The task was to find the biaxial strain in the (001) plane that brought the mean nearest-neighbour distance of FeB (Pnma) to 1.9359 Å, within 0.0010 Å. Each run was a PBEsol calculation done in VASP. We restricted ourselves to -1.5, -1, -0.5 and 0 %, because no calculations could be carried out at any other setting.

The first run, at 0 %, gave 1.9551 Å. At this point the value was too high. We knew that stretching a crystal usually moves its atoms apart, so we chose -1 % as the next setting, on the side that this pointed to. It gave 1.9425 Å. The last two runs defined a straight line, which met the target at about -1.52 %. We chose -1.5 % as the nearest setting, and it gave 1.9356 Å. The value lay within the tolerance, and the search was complete after three runs.

To review the procedure, the table below shows every run in the order in which it was performed.

| strain (%) | mean nearest-neighbour distance (Å) |
|---|---|
| 0 | 1.9551 |
| -1 | 1.9425 |
| -1.5 | 1.9356 |